We want to find the biaxial strain in the (001) plane at which ZrN (rock salt) has a density of 7.514 g/cm³, within 0.010 g/cm³. The runs are done with WC in SIESTA 5.4.2. Keep in mind that calculations are available only at -2.25, -1.5, -0.75 and 0 %, so the answer has to be one of these settings.

Starting at -0.75 %, we find 7.419 g/cm³. So far the result is too low. Recall that stretching a crystal usually lowers its density. Following that, we try -1.5 % next and obtain 7.511 g/cm³. The target is met within the tolerance, and the search is complete.